**Which biaxial strain in the (100) plane gives Al2GaP3 (I-4m2) the wanted mean nearest-neighbour distance**

At which biaxial strain in the (100) plane does Al2GaP3 (I-4m2) have a mean nearest-neighbour distance of 2.369 Å, within 0.002 Å? The calculations below, done with PBEsol in VASP, answer this. The available settings for runs are -2, -1, 0, +1 and +2 %, and no others.

I started at +2 %, which gives 2.376 Å.

The value so far is too high. Since stretching a crystal usually moves its atoms apart, the next run was +1 %, which gave 2.370 Å. This lies within the tolerance of the target, which ends the search.